The question was what thickness of a film with (010) faces brings the minimum direct gap of MgZn2O3 (Imm2) to 1.60 eV, give or take 0.03 eV. I searched for the answer with PBE in VASP 6.6.1. I can't choose the setting freely. The runs can be done at 4.9, 9.8, 14.7 and 19.6 Å and at no other values.

At 9.8 Å, the first result was 1.76 eV.

That is too high, and from one run I couldn't tell which way to go, so I tried 19.6 Å next. It gave 1.52 eV.

The target lies between the results at 9.8 Å and 19.6 Å, so I tried 14.7 Å, which is between them. It gave 1.60 eV.

This meets the target of 1.60 eV within the tolerance, and I ended the search after three runs.